Among 10 crystals that contain lithium, which one comes to an effective hole mass of 0.99 mₑ, within 0.05 mₑ? To find out, PBE calculations are run in ABINIT, one crystal at a time.

Here are the minimum direct gaps of all candidates, taken from earlier calculations.

| candidate | minimum direct gap (eV) |
|---|---|
| LiAg3O2 (Ibam) | 0.760 |
| Li3N (P6_3/mmc) | 2.178 |
| LiHS (Pmc2_1) | 3.487 |
| CsLiTa2O6 (Pmm2) | 3.531 |
| Li4AgBr5 (I4/mmm) | 3.315 |
| LiGaS2 (R3m) | 1.626 |
| Ba2Li2AsP (Pmm2) | 0.680 |
| Li2Al2SiGe3O12 (P1) | 3.762 |
| NaLi6BiO6 (R-3m) | 1.332 |
| LiTaO3 (R-3) | 4.490 |

To choose among the candidates, we use what earlier results show for crystals that contain lithium: a larger minimum direct gap mostly comes with a larger effective hole mass.

1. The first candidate is LiTaO3, with an effective hole mass of 1.84 mₑ.
2. That is above the target, so the next candidate has a smaller minimum direct gap: Li4AgBr5, at 3.315 eV. It gives 0.52 mₑ.
3. A straight line through the last two results puts the target at a minimum direct gap of about 3.733 eV. Of the crystals left, Li2Al2SiGe3O12 comes nearest, at 3.762 eV, and gives 2.41 mₑ.
4. Through the last two results a straight line suggests a minimum direct gap near 3.426 eV. LiHS, at 3.487 eV, is the nearest of the remaining candidates and gives 0.98 mₑ.

So this crystal meets the target 0.99 mₑ, and no further candidates need to be checked.